## Adjusting biaxial strain in the (001) plane to reach a set strain normal to the plane for Zr2HfTi2N5 (Immm)

Task: find the biaxial strain in the (001) plane at which the strain normal to the plane of Zr2HfTi2N5 (Immm) reaches 0.8 %, within 0.1 %. Calculations use PET-OMat-S in UPET 0.3.1. The available settings are limited to -1, -0.5, +0.5 and +1 %, and no runs are possible in between.

At +0.5 %, the first calculation yields −0.4 %.

Status: the value is too low. It is known that a crystal that is stretched in a plane usually gets thinner across it. Setting −1 % lies on the side this indicates, and its result is 0.8 %. This agrees with the target within tolerance, which ends the search.